## Finding the biaxial strain in the (0001) plane that gives Al4GaAs4P (R3m) the wanted in-plane stress

We look for the biaxial strain in the (0001) plane that gives Al4GaAs4P (R3m) an in-plane stress of 3.27 GPa, within 0.30 GPa, using PET-OMat-S+D3(BJ) calculations in UPET. The settings that can be run are -2, -1, +1 and +2 %, and nothing in between.

We start at +1 % and obtain 1.60 GPa. So far the result is too low, and it is known that more stretching needs more tensile stress. The search therefore continues with +2 % and obtains 3.11 GPa. This result lies within the tolerance, and the search ends here.